Using PET-OMat-S in UPET, we look for the share of Si replaced by Ga at which Si (P6_3/mmc) reaches a distance to the site's neighbours of 2.399 Å, allowing a deviation of 0.002 Å. Runs exist for 0, 2.78, 6.25 and 25 % and for no other settings, so the question has to be answered on this grid.

We start at 6.25 % and obtain 2.403 Å. The result is too high, but from one point we cannot yet see the direction. A second run at 2.78 % gives 2.399 Å. With this value inside the tolerance, the search is complete after two runs.